# Control of the mean nearest-neighbour distance of MnCo4Ni3 (P-4m2) through the strain along [001] under uniaxial stress

The question here is at which strain along [001] under uniaxial stress the mean nearest-neighbour distance of MnCo4Ni3 (P-4m2) reaches 2.4261 Å, within 0.0006 Å. I answered it with PBEsol calculations in VASP 6.6.1. Only a fixed set of settings could be run, namely -1, 0, +1 and +2 %.

I began at +2 %, which gave 2.4383 Å.

It is known that stretching a crystal usually moves its atoms apart. Because the current value was too high, this pointed to +1 % as the next setting, and the run there gave 2.4354 Å.

Going further in the same direction, to -1 %, gave 2.4265 Å.

The result meets the target of 2.4261 Å within the tolerance, which ended the search after three runs.